## How to find the biaxial strain in the (001) plane that gives VMo3C2 (Pc) a wanted volume per atom

Using PET-OMAD-S in UPET, we calculate the volume per atom of VMo3C2 (Pc) at several settings of the biaxial strain in the (001) plane, looking for the one that gives 12.081 Å³ within 0.030 Å³. Runs are available at -2, -1, 0, +1 and +2 % and at no other settings.

We start at 0 % and get 11.809 Å³. The result is too low, and stretching a crystal usually gives it more volume. Following that, we choose +1 % for the next run and obtain 11.949 Å³. A linear estimate from the last two runs points to about +1.9 %. The nearest setting available is +2 %, and there the result is 12.086 Å³. This is within the tolerance of the target, so the search ends here after three runs.